The following question is considered: at which pressure is a band gap of 1.24 eV obtained for ZrSiC2 (R3m), within 0.01 eV? It is answered by calculations with r2SCAN in GPAW. The settings open to calculation are restricted to 0, 5, 10 and 20 GPa.

At 0 GPa, the first run yields 1.29 eV. The first run was made at the outermost setting available, and the value it gave lies above the target. Only settings on one side therefore remain, and the next run is made at 5 GPa, which gives 1.26 eV. From a straight line through the two most recent results, the target is expected at about 8.3 GPa. At 10 GPa, the closest setting available, 1.24 eV is obtained. This value lies within the tolerance of the target, so the search is concluded after three runs.